The aim is to find the strain along [111] under uniaxial stress at which the uniaxial stress of NiSi2 (fluorite) reaches 2.38 GPa, within 0.30 GPa. This is determined by calculations with PET-OMAD-S in UPET 0.3.1. Calculations can be carried out only at the following settings: -2, -1, +1 and +2 %.

Starting at -1 %, the calculation gives -1.66 GPa.
At this stage the result was too low. It is known that more stretching needs more tensile stress. Accordingly, the search moved to +2 %, where the calculated value was 2.47 GPa.
This satisfies the tolerance. In total the search comprised two runs.
By interpolation between the calculated points, the setting for exactly 2.38 GPa is about +1.93 %.